Search across 10 crystals of space group P1. Target Young's modulus: 33.45 GPa ± 5.00 GPa. Each candidate is run with PET-OMAD-S in UPET 0.3.1.

For each candidate, mean nearest-neighbour distance is already known from earlier calculations:

| candidate | mean nearest-neighbour distance (Å) |
|---|---|
| Ga5InAs2P4 | 2.38 |
| K3NaH4S4 | 1.92 |
| Si4SnC | 2.03 |
| ZnHgSnSeS3 | 2.39 |
| GaAg2BSe3S | 2.17 |
| Si10Ge5Sn | 2.38 |
| Cs8Mg4SbAs3I4 | 3.08 |
| Zr2HfSi3N8 | 1.81 |
| Zn4Cd6Te3SeS6 | 2.46 |
| AlIn4SbAs3P | 2.53 |

Earlier results for crystals of space group P1 show that a larger mean nearest-neighbour distance mostly comes with a lower Young's modulus. This guides the choice of candidate. Run 1, Zr2HfSi3N8: 195.35 GPa. Result too high. Next candidate AlIn4SbAs3P, mean nearest-neighbour distance 2.53 Å, larger than before. Result 67.30 GPa. This is too high, so a crystal with a larger mean nearest-neighbour distance comes next: Cs8Mg4SbAs3I4, whose mean nearest-neighbour distance is 3.08 Å. It gives 12.04 GPa. After three runs, the search stops here. The trend in the results and the search rule place the wanted mean nearest-neighbour distance between 2.53 Å and 3.08 Å, and no untried crystal has a value there. The nearest was Cs8Mg4SbAs3I4's, at 12.04 GPa.